The task is to find the share of S replaced by P at which the volume per atom of LaS (rock salt) reaches 25.73 Å³, within 0.10 Å³. Each run is a PET-OMAD-S calculation in UPET 0.3.1. Runs are available only at the following settings: 0, 25, 50, 75 and 100 %.

A first calculation at 25 % gives 25.12 Å³. The value is below the target, and the direction is not yet known. A second run is made at 50 %, giving 25.77 Å³. The search ends at 50 %, where the result of 25.77 Å³ is within the tolerance. By interpolation, the setting for exactly 25.73 Å³ is about 48.5 %.